We used GPAW 26.7.0 with PBE to work out which strain along [0001] under uniaxial stress gave K4TaSbO6 (P3) a band gap of 3.148 eV, allowing 0.007 eV either way. Only the settings -4.5, -3, -1.5 and 0 % are admissible for the calculations.

To begin with we ran at 0 %, and the result was 3.008 eV. That first run, at the outermost setting, gave a value that was too low. Nothing lay past it, so we went the other way to -3 %, and the result was 3.131 eV. Since the last step had not gone far enough, we went on past it to -4.5 %. That gave 3.152 eV. That fell inside the tolerance, and we were done after three runs. By interpolation between the runs, the setting for exactly 3.148 eV was about -4.21 %.